Among 8 crystals that contain germanium, one with a shear modulus of 75.3 GPa to within 2.0 GPa was sought. Candidates were calculated one at a time with MACE-MPA-0+D3(BJ) in MACE. The volume per atom of each candidate, known from earlier calculations, is listed in the following table.

```
candidate	volume per atom (Å³)
CdGe2SnO7 (C2)	13.134
LaYGeI2 (R3m)	33.874
ZnGeN2 (R3m)	11.846
MgAg2GeS4 (Aem2)	22.027
SiGe2PbN4O2 (P1)	14.492
SiGe3Sn4O16 (Pmm2)	10.758
GeSnO3 (R32)	12.571
ZrGeO4 (P4/nbm)	10.572
```

In earlier results for crystals that contain germanium, a larger volume per atom usually came with a lower shear modulus. Candidates were selected with this in mind. First in line is GeSnO3, yielding 33.0 GPa. Since the value falls short, a candidate with a smaller volume per atom comes next. That is ZrGeO4 (10.572 Å³), which gives 74.0 GPa. Hence this crystal is the one being looked for, and no further candidates need to be examined.